Which of 8 crystals that contain nitrogen has an energy of the first bright exciton of 7.0 eV within 0.1 eV? The energy of the first bright exciton is calculated with G0W0+BSE in VASP 6.6.1, one candidate at a time. Structural relaxation was carried out beforehand with HSE06+D3.

The known mean atomic mass of the candidates is as follows:

| candidate | structure | mean atomic mass (u) |
|---|---|---|
| H4SeCN2 | Pmc2_1 | 15 |
| AgCN | R3m | 45 |
| H4CSN2 | Pmc2_1 | 10 |
| H4CN2O | P-42_1m | 8 |
| H4CN2O | Pnma | 8 |
| AuCN | R3m | 74 |
| CuCN | R3m | 30 |
| TeH4CN2 | Pnma | 21 |

Previous results for crystals that contain nitrogen link a higher mean atomic mass mostly to a lower energy of the first bright exciton, and the choice is based on this. TeH4CN2 comes first and gives 3.9 eV. Since the result is too low, we turn to a lower mean atomic mass and take H4CN2O (P-42_1m) (8 u). It gives 7.0 eV. The search therefore ends here, with this crystal as the one sought.